Among 11 crystals of space group Imm2, one with a minimum direct gap of 1.816 eV is sought. The tolerance is 0.040 eV. Candidates are calculated one after another with PBE+D3(BJ) in the unnamed plane-wave code.

Previous calculations provide the formation energy of all candidates. The table below lists them.

| candidate | formation energy (eV/atom) |
|---|---|
| GaB3P2N2 | −0.04 |
| Ga3AlN4 | −0.35 |
| AlBN2 | −0.94 |
| AlB3As4 | 0.56 |
| Li3AgAuCl5 | −1.23 |
| W3MoS8 | −0.98 |
| Li3AgAuBr5 | −1.10 |
| InB3P2N2 | 0.10 |
| AlB3P4 | 0.25 |
| Li3AgAuH5 | −0.15 |
| AlB3P2N2 | −0.21 |

For crystals of space group Imm2, earlier results link formation energy and minimum direct gap. A higher value of one mostly comes with a lower value of the other. The choice of candidates follows this.

1. AlB3As4 is calculated first. It gives 0.717 eV.
2. This is below the target. The next crystal is Ga3AlN4, whose formation energy of −0.35 eV/atom is lower. It gives 1.790 eV.

This is within the tolerance. This crystal is the one sought.